Among 11 crystals that contain germanium, which one has a minimum direct gap of 0.9 eV (within 0.1 eV)? We compute candidates singly with LDA in GPAW 26.7.0. All structures were relaxed with rev-vdW-DF2 before these calculations. Each candidate comes with a known mean atomic mass, listed below.

\begin{tabular}{lr}
\hline
candidate & mean atomic mass (u) \\
\hline
GeSnSb4Te8 (P2/m) & 121.37 \\
MgGeTeSe (P-6m2) & 75.88 \\
ZnGe2SnO4 (Cm) & 49.17 \\
Y2Ge2Te5 (P-3m1) & 106.79 \\
GeSnO2 (P4mm) & 55.83 \\
Ge3SnAsS2Cl (Pm) & 63.89 \\
GeSnTe2 (P2\_1/m) & 111.63 \\
Ge2SbAsS5 (P3m1) & 55.80 \\
BaGeF4 (P4/nmm) & 47.66 \\
ZnGeO2 (Cm) & 42.50 \\
GePbO2 (P4/nmm) & 77.96 \\
\hline
\end{tabular}

Among crystals that contain germanium, a higher mean atomic mass mostly goes with a smaller minimum direct gap, according to earlier results. This guides our choice of candidates.

We start with BaGeF4, which gives 3.8 eV. That is too high, so we take a crystal with a higher mean atomic mass: GeSnSb4Te8, with 121.37 u. It gives 0.2 eV. Fitting a straight line to the last two results places the target at a mean atomic mass of about 107.04 u. Y2Ge2Te5, at 106.79 u, is the closest of those left, and its result is 0.9 eV. The result satisfies the target 0.9 eV, so the search ends here. It takes three runs.